# Finding the biaxial strain in the (100) plane at which Ti2PdPtSi2 (Pmn2_1) reaches a target volume per atom

The volume per atom of Ti2PdPtSi2 (Pmn2_1) depends on the biaxial strain in the (100) plane. Runs with PET-OMAD-S in UPET are used to find where it comes to 14.795 Å³, within 0.030 Å³. Runs can only be done at 0, +1, +2 and +3 %. Nothing in between is available.

A first run at 0 % gives a value of 14.492 Å³.
We know that stretching a crystal usually gives it more volume. With the value so far too low, the next setting to try is +2 %. It gives 14.739 Å³.
The last step went the right way but not far enough, so the next run is at +3 %. It gives 14.886 Å³.
No available setting meets the tolerance. The neighbours +2 % and +3 % bracket 14.795 Å³, and of these +2 % comes closest at 14.739 Å³. Linear interpolation puts the target near +2.4 %.